**Adjusting pressure to bring TaNbW2 (F-43m) to a target Fermi velocity**

I search for the pressure that gives TaNbW2 (F-43m) a Fermi velocity of 6.924 ×10⁵ m/s (tolerance 0.030 ×10⁵ m/s), calculating with PBE in CP2K 2026.2. I can only run the calculations at 0, 3, 6 and 12 GPa.

Run 1, at 0 GPa, gives 6.788 ×10⁵ m/s. Result of the first run too low, and that run used the extreme setting at its end of the range. So I can only move one way. 6 GPa gives 7.062 ×10⁵ m/s. From a straight line through the last two runs the target should lie at about 3.0 GPa. At 3 GPa, the closest I can use, I get 6.925 ×10⁵ m/s. That is within the tolerance. At 3 GPa the value is 6.925 ×10⁵ m/s, reached after three runs.

Table of all runs so far, in the order made:

```
pressure (GPa)  mean Fermi velocity (×10⁵ m/s)
0                                        6.788
6                                        7.062
3                                        6.925
```